The search varies the biaxial strain in the (001) plane until the density of Co2Pd3Si10 (I4/mmm) matches 5.340 g/cm³ within 0.004 g/cm³, using MACE-MPA-0 in MACE. Only the settings -1.6, -0.8, 0, +0.8 and +1.6 % are available for this search.

The first run, at 0 %, gives 5.317 g/cm³. The current value is too low. It is known that stretching a crystal usually lowers its density. This points the search to -1.6 %, and the run there gives 5.361 g/cm³. A linear estimate from the last two runs puts the target near -0.84 %. The run at -0.8 %, the closest setting available, gives 5.339 g/cm³. With this result inside the tolerance, the search concludes after three runs.